The question addressed here is which of 13 crystals that contain gallium reaches a band gap of 1.108 eV, allowing a deviation of 0.200 eV. Candidates were calculated singly with PBEsol0 in the unnamed plane-wave code. All calculations start from structures relaxed with r2SCAN. The following table gives the previously known mean atomic mass for every candidate.

```
candidate,mean atomic mass (u)
LuAlGa2O6 (Cm),43.74
AlGa2InO6 (Cm),37.72
YGaBN3 (P3m1),35.24
ScAlGa4N6 (Cm),36.24
GaInP2 (Pmn2_1),61.62
ScAlGa2O6 (Cm),30.74
Al2GaIn2B3P8 (Pm),39.60
ScGaBN3 (P3m1),27.92
AlGaIn2Sb4 (Cm),101.67
AlGa2InP4 (Amm2),50.64
Al2Ga3In2BP8 (Pm),46.96
GaInAs2 (Pmn2_1),83.60
Ga6Sb4AsP (Cm),84.27
```

Earlier results for crystals that contain gallium show that those with a higher mean atomic mass mostly have a smaller band gap. This tendency guides the choice of the next candidate.

A first calculation on ScAlGa2O6 yields 5.494 eV. The value lies above the target. AlGaIn2Sb4, whose mean atomic mass is higher at 101.67 u, is therefore calculated next and gives 1.252 eV. This crystal meets the target within the tolerance and is the one sought.